The share of Sn replaced by Ge is varied until the volume per atom of SnO2 (I4_1/amd) lies within 0.200 Å³ of 13.894 Å³. The volume per atom is obtained with revTPSS in VASP. Only the settings 0, 25, 50, 75 and 100 % are available for calculation.

Run 1 is at 75 % and gives 11.578 Å³. The value lies too low. To find which way to go, the next run is at 50 %, and it gives 12.393 Å³. Drawing a straight line through the last two runs gives about 4 %. At 0 %, the nearest available setting, the result is 13.910 Å³. The target is met within the tolerance. The search ends with this run.